## Finding the strain along [010] under uniaxial stress at which TaAlO4 (Pbcn) reaches a target uniaxial stress

The question addressed here is which strain along [010] under uniaxial stress brings the uniaxial stress of TaAlO4 (Pbcn) to 6.471 GPa, to within 0.600 GPa, and it is answered by a series of PBEsol calculations with VASP 6.6.1. Runs are available at -2, -1, +1 and +2 % and at no other setting.

We begin at +1 %, where the calculation yields 3.128 GPa. As the current result is too low and more stretching needs more tensile stress, the search continues on the side this indicates, with +2 %. That run gives 6.128 GPa. With this value inside the tolerance, the search is complete after two runs.